Calculations with PBEsol in the unnamed plane-wave code are used to find the strain along [001] under uniaxial stress that gives Nb2O5 (C2/m) a minimum direct gap of 2.542 eV, with a tolerance of 0.020 eV. Runs are available at -3, -2, -1 and 0 % and at no intermediate or further settings.

Starting at -1 %, the calculated value is 2.851 eV. Because the value is too high and one point does not give the direction, the next run is at 0 %. The result is 2.903 eV. The value moved away from the target. The next run is therefore at -3 %, on the opposite side, and gives 2.534 eV. The result is within the tolerance, which ends the search. In total, three runs were needed.